For NbGeSb (P4/nmm), we search for the strain along [110] under uniaxial stress that gives a density of 8.106 g/cm³, within 0.009 g/cm³. Each run uses SevenNet-0 in SevenNet 0.13.0. The workflow accepts only -1.5, 0, +1.5 and +3 % as settings, so the answer has to come from this list.

Starting at 0 %, we obtain 8.172 g/cm³. With the value too high, we turn to +3 %, because stretching a crystal usually lowers its density. This run gives 8.046 g/cm³. The linear estimate from the last two runs points to about +1.6 %, so we run the nearest setting, +1.5 %, and get 8.109 g/cm³. That is within the tolerance, so no further runs are needed.

The table below lists every run described above, in the order we made them.

| strain (%) | density (g/cm³) |
|---|---|
| 0 | 8.172 |
| 3 | 8.046 |
| 1.5 | 8.109 |